The search covers 9 crystals that contain iridium. Target: a linear thermal expansion coefficient at 300 K of 9.59 ×10⁻⁶/K, within 0.20 ×10⁻⁶/K. Each candidate is calculated in turn, with PET-OMAD-S in UPET.

The bulk modulus of every candidate is known from earlier calculations. It is listed below.

<table>
<tr><th>candidate</th><th>structure</th><th>bulk modulus (GPa)</th></tr>
<tr><td>LaIr2</td><td>cubic Laves</td><td>174</td></tr>
<tr><td>ZrZnIr2</td><td>Heusler</td><td>212</td></tr>
<tr><td>Nb6IrSn</td><td>Pm-3</td><td>178</td></tr>
<tr><td>Rh3Ir</td><td>Cu3Au type</td><td>297</td></tr>
<tr><td>Ga2IrRu</td><td>Heusler</td><td>216</td></tr>
<tr><td>TiIrSb</td><td>half-Heusler</td><td>178</td></tr>
<tr><td>IrMo</td><td>Pmma</td><td>306</td></tr>
<tr><td>IrSn2</td><td>fluorite</td><td>120</td></tr>
<tr><td>Y3Ag2Ir</td><td>P-3m1</td><td>92</td></tr>
</table>

Earlier results cover crystals that contain iridium. In these, the linear thermal expansion coefficient at 300 K is mostly smaller where the bulk modulus is higher. The search uses this as a guide. The search starts with Y3Ag2Ir. The result is 12.14 ×10⁻⁶/K. The value lies above the target. A candidate with a higher bulk modulus is needed. LaIr2, at 174 GPa, gives 9.01 ×10⁻⁶/K. The result falls short of the target. So the search moves to a lower bulk modulus, picking IrSn2 (120 GPa). The result is 9.69 ×10⁻⁶/K. This crystal meets the target of 9.59 ×10⁻⁶/K. The search stops.